### The pressure at which Ba2ZnMoO6 (Fm-3m) reaches a desired volume per atom

This search asks which pressure gives Ba2ZnMoO6 (Fm-3m) a volume per atom of 13.72 Å³, to within 0.06 Å³. Each step is a PBE calculation in the unnamed plane-wave code. We can compute the crystal only at 0, 4, 8, 12 and 16 GPa.

We start at 12 GPa and obtain 12.64 Å³. The current value is too low. It is known that pressure lowers the volume per atom, so the search shifts to 8 GPa and finds 12.94 Å³. A linear estimate places the target around -2.4 GPa. We take the nearest setting, 0 GPa, and obtain 13.68 Å³. That meets the target of 13.72 Å³ within the tolerance, so no further runs are needed.